## Density of MgO (P6_3/mmc) as a function of pressure

At which pressure does the density of MgO (P6_3/mmc) reach 3.43 g/cm³, within 0.02 g/cm³? We answer this with LDA calculations in VASP. Calculations are available only at 0, 4, 8, 12 and 16 GPa.

A first calculation at 0 GPa yields 3.13 g/cm³. Because pressure raises the density, a value that is too low points to 8 GPa. It gives 3.29 g/cm³.

A straight line through the last two runs reaches the target at about 15.0 GPa. The nearest available setting, 16 GPa, gives 3.43 g/cm³. With this result within tolerance, the search for 3.43 g/cm³ ends.

The table below lists every run in chronological order.

```
pressure (GPa)  density (g/cm³)
0                          3.13
8                          3.29
16                         3.43
```